**Volume per atom of In4Sb3I3 (P2/m) as a function of biaxial strain in the (001) plane**

Sought here is the biaxial strain in the (001) plane at which In4Sb3I3 (P2/m) attains a volume per atom of 32.083 Å³, within 0.050 Å³, as calculated with PBEsol in the unnamed code. Only the following settings are available for the runs: -2.25, -1.5, -0.75 and 0 %.

At 0 %, the first run gives 33.118 Å³. Because stretching a crystal usually gives it more volume, a value that is too high calls for a move toward -1.5 %. The run there gives 32.417 Å³. Drawing a straight line through the last two results puts the target near -2.21 %, so the next run is at -2.25 %. It gives 32.063 Å³. That is close enough to 32.083 Å³, so the search stops after three runs.